**Search among crystals of space group I-4 for a wanted band gap on the k-point mesh**

The aim is to identify, among 14 crystals of space group I-4, one with a band gap on the k-point mesh of 1.64 eV (within 0.20 eV), calculating candidates one after another with PBE+U in VASP 6.6.1. Zero stands for any gap under 0.1 eV. The volume per atom of each candidate, known from earlier calculations, is listed in the following table.

| candidate | volume per atom (Å³) |
|---|---|
| Sr8VPt3O16 | 14.3 |
| Li2HfCoF8 | 10.9 |
| Mn4Al6WO16 | 14.3 |
| RbMn4F13 | 15.8 |
| Li2TiMnF8 | 10.8 |
| RbCr4F13 | 14.6 |
| CsNi4F13 | 16.8 |
| Li2HfFeF8 | 11.0 |
| Gd5AgS8 | 21.4 |
| Gd8BiSb5 | 29.5 |
| K2BaV4O12 | 18.7 |
| Li2ZrFeF8 | 11.1 |
| CaLi2VF8 | 11.1 |
| Li2ZrMnF8 | 11.3 |

In earlier results for crystals of space group I-4, a larger volume per atom usually came with a smaller band gap on the k-point mesh. Candidates were selected with this in mind.

Calculation starts with Li2ZrMnF8, which gives 4.97 eV. As the value is above the target, K2BaV4O12 is chosen next for its larger volume per atom of 18.7 Å³, and it gives 3.30 eV. The value lies above the target. The search therefore moves to Gd5AgS8, whose volume per atom of 21.4 Å³ is larger, and obtains 1.54 eV. This matches 1.64 eV within the tolerance, and the search ends with this crystal.